## Biaxial strain in the (111) plane required for a target density in ZnS (zinc blende)

To find at which biaxial strain in the (111) plane the density of ZnS (zinc blende) comes to 4.150 g/cm³, within 0.004 g/cm³, we ran calculations with PBEsol in VASP. The available settings are limited to -0.5, 0, +0.5 and +1 %, and no runs are possible between or beyond them.

The first run, at -0.5 %, gives 4.234 g/cm³. The value so far is too high. Since stretching a crystal usually lowers its density, the next run moves to +0.5 %, which gives 4.178 g/cm³. The straight line through the last two points crosses the target at about +1.00 %. Running at +1 %, the closest available setting, gives 4.149 g/cm³. This is within the tolerance, so the search ends here after three runs.

For reference, all runs are collected in the following table in the order they were made.

| strain (%) | density (g/cm³) |
|---|---|
| -0.5 | 4.234 |
| 0.5 | 4.178 |
| 1 | 4.149 |